The task is to find the biaxial strain in the (001) plane at which HfSiO4 (Cmmm) has a density of 7.43 g/cm³, within 0.01 g/cm³. I use PBE in VASP for the calculations. For this exercise, runs are possible at -3, -2, -1 and 0 % only.

At -1 %, the first result is 7.33 g/cm³. With the value too low, I look at what we know: stretching a crystal usually lowers its density. This points me to -3 %, and that run gives 7.52 g/cm³.

According to a linear estimate from the last two runs, about -2.1 % should hit the target. The nearest available choice is -2 %. It yields 7.43 g/cm³. That is within the tolerance, which ends the search.